# A target refractive index among crystals of space group Immm

The aim is to find which of 10 crystals of space group Immm has a refractive index of 1.931, within 0.040. The refractive index is calculated for one candidate at a time with PBEsol in Quantum ESPRESSO 7.5.

The minimum direct gap of each candidate is known from earlier calculations and is listed in the table below.

| candidate | minimum direct gap (eV) |
|---|---|
| Cs3BrCl2 | 4.507 |
| HfTi3O8 | 2.166 |
| Hf2SeN2 | 1.971 |
| Si2GeSnO8 | 2.475 |
| Li2TiO3 | 2.419 |
| Sc2InN3 | 1.591 |
| CsO | 1.828 |
| Al2InN3 | 2.466 |
| LiC | 3.463 |
| SiGe3O8 | 2.280 |

Among crystals of space group Immm, a larger minimum direct gap has mostly come with a lower refractive index in earlier results. The search used this to decide which candidate to try. For the first candidate, Sc2InN3, the result is 3.077. The result is above the target, so we choose a crystal with a larger minimum direct gap, namely LiC (3.463 eV). It gives 1.849. Because this is too low, we move to a smaller minimum direct gap and calculate Si2GeSnO8, whose minimum direct gap is 2.475 eV. This gives 2.003. We stopped after three runs because no untried candidate has a minimum direct gap between 2.475 eV and 3.463 eV. According to the results and the search rule, this is the range where the wanted crystal should lie. Among the computed crystals, Si2GeSnO8 was closest, at 2.003.